Target: an effective hole mass of 1.278 mₑ, within 0.030 mₑ, among 13 crystals of three elements. Candidates are calculated sequentially with LDA in FLEUR. The geometries used here were obtained from an earlier relaxation with PBEsol. Values of minimum direct gap from earlier calculations are available for all candidates:

<table>
<tr><th>candidate</th><th>structure</th><th>minimum direct gap (eV)</th></tr>
<tr><td>Os4Si3Ge</td><td>R3</td><td>0.502</td></tr>
<tr><td>K2HgF4</td><td>I4/mmm</td><td>3.245</td></tr>
<tr><td>AlAgO2</td><td>P6_3/mmc</td><td>2.642</td></tr>
<tr><td>Al2CdS4</td><td>spinel</td><td>2.424</td></tr>
<tr><td>Cs3I2Br</td><td>P4/mmm</td><td>3.670</td></tr>
<tr><td>YAlO3</td><td>Imma</td><td>4.314</td></tr>
<tr><td>Si2SnC3</td><td>P3m1</td><td>2.474</td></tr>
<tr><td>Cs3RbI4</td><td>Im-3m</td><td>3.320</td></tr>
<tr><td>Cs3RbCl4</td><td>Im-3m</td><td>4.734</td></tr>
<tr><td>Zn2BeS3</td><td>P3m1</td><td>2.641</td></tr>
<tr><td>Y2Se2O</td><td>Pnma</td><td>1.552</td></tr>
<tr><td>Al4As3P</td><td>Amm2</td><td>1.313</td></tr>
<tr><td>Cs3RbBr4</td><td>Im-3m</td><td>3.976</td></tr>
</table>

The choice of candidate is guided by earlier results for crystals of three elements: in these, the minimum direct gap and effective hole mass mostly rise together, so a larger minimum direct gap points to a larger effective hole mass.

The first candidate is Cs3RbI4, with a calculated effective hole mass of 0.984 mₑ.

Since the value is too low, Cs3I2Br is tried next because of its larger minimum direct gap of 3.670 eV. Its result is 1.025 mₑ.

The result lies below the target. We therefore move to a larger minimum direct gap and try Cs3RbBr4 (3.976 eV), which gives 1.285 mₑ.

That matches the target within the tolerance, and the search stops.